The question considered here is which of 9 crystals that contain silver has a formation energy of -1.55 eV/atom, within 0.05 eV/atom. The formation energy is calculated for one candidate at a time with SevenNet-l3i5 in SevenNet 0.13.0. Previous calculations have established the mean nearest-neighbour distance of all candidates. The values are collected in the table that follows.

```
candidate    structure  mean nearest-neighbour distance (Å)
Ag3Bi2SbSe6      P-3m1                                 2.90
ZnAg2Ge        Heusler                                 2.85
AlCuAg2           Pmm2                                 2.73
CuAgGeS3            Cm                                 2.30
Sr2AgO4         I4/mmm                                 2.15
YTaCu8Ag2          R3m                                 2.57
Ag3SF2            Immm                                 2.45
YAgSe2            P3m1                                 2.74
Fe2Ag3Pd3         P4mm                                 2.69
```

Within crystals that contain silver, earlier calculations show that a higher formation energy mostly accompanies a larger mean nearest-neighbour distance. Candidates are chosen with this in mind. ZnAg2Ge is calculated first and gives 0.11 eV/atom. The value lies above the target. The search therefore turns to CuAgGeS3, whose mean nearest-neighbour distance of 2.30 Å is smaller, and obtains -0.27 eV/atom. This is too high, so a crystal with a smaller mean nearest-neighbour distance is taken next: Sr2AgO4, whose mean nearest-neighbour distance is 2.15 Å. It gives -1.56 eV/atom. This crystal is the one sought, and the search concludes after three runs.